**Finding the biaxial strain in the (100) plane that gives SiGe3O8 (Cmmm) a target mean nearest-neighbour distance**

Here we search for the biaxial strain in the (100) plane that brings the mean nearest-neighbour distance of SiGe3O8 (Cmmm) to 1.8390 Å within 0.0005 Å, using r2SCAN in VASP 6.6.1. We can only run the calculation at the following settings: 0, +0.5, +1 and +1.5 %.

The first run, at 0 %, gives 1.8278 Å. The value so far is too low. Since stretching a crystal usually moves its atoms apart, the next run uses +0.5 %, which gives 1.8318 Å. A straight line through the last two runs reaches the target at about +1.40 %. The nearest setting available is +1.5 %, and it gives 1.8387 Å. This is close enough to 1.8390 Å, so the search is complete after three runs.

The following table summarises the runs discussed so far, from first to last.

\begin{tabular}{lr}
\hline
strain (\%) & mean nearest-neighbour distance (Å) \\
\hline
0 & 1.8278 \\
0.5 & 1.8318 \\
1.5 & 1.8387 \\
\hline
\end{tabular}